We search 10 crystals of space group P6_3mc for an elastic constant C12 of 108.1 GPa, within 4.0 GPa, calculating one candidate at a time with PBE in GPAW. Previous calculations supply the formation energy for all candidates, which the table shows.

| candidate | formation energy (eV/atom) |
|---|---|
| SiGe | 0.0432 |
| ZnHgS2 | -0.4659 |
| CaGa2GeTe | -0.4643 |
| Ge3C | 0.5620 |
| NbGaC2 | 0.3123 |
| MoSiC2 | 0.2870 |
| TaGaC2 | 0.2806 |
| NbAlC2 | 0.0371 |
| VGaC2 | 0.4152 |
| Zn3Te2Se | -0.5211 |

For crystals of space group P6_3mc, earlier results link a higher formation energy to a higher elastic constant C12 in most cases. We let this steer the search.

1. First we calculate VGaC2, which gives an elastic constant C12 of 134.1 GPa.
2. Since the value lies above the target, we move to a lower formation energy and take TaGaC2, at 0.2806 eV/atom. It yields 129.2 GPa.
3. We need a lower value, so we choose SiGe, with a lower formation energy of 0.0432 eV/atom. Its result is 42.4 GPa.

With a target of 108.1 GPa, the results and the search rule bound the formation energy below by 0.0432 eV/atom and above by 0.2806 eV/atom. No untried candidate lies within these bounds, so the search stops after three runs without a result. The closest result is that of TaGaC2, 129.2 GPa.